On the strain along [001] under uniaxial stress required for a given density of IrWO5 (I4mm)

Which strain along [001] under uniaxial stress brings the density of IrWO5 (I4mm) to 6.232 g/cm³, within 0.006 g/cm³? Calculations with r2SCAN in VASP can answer this. No settings other than 0, +0.8, +1.6 and +2.4 % can be used for the runs.

At 0 %, the calculation gives 6.345 g/cm³.

At this point the result is too high. It is known that stretching a crystal usually lowers its density, so the search moves to +0.8 %. This gives 6.307 g/cm³.

A straight line through the last two runs reaches the target at about +2.38 %. The nearest available setting is +2.4 %, which gave 6.233 g/cm³.

This agrees with 6.232 g/cm³ within the tolerance, so no further runs are needed.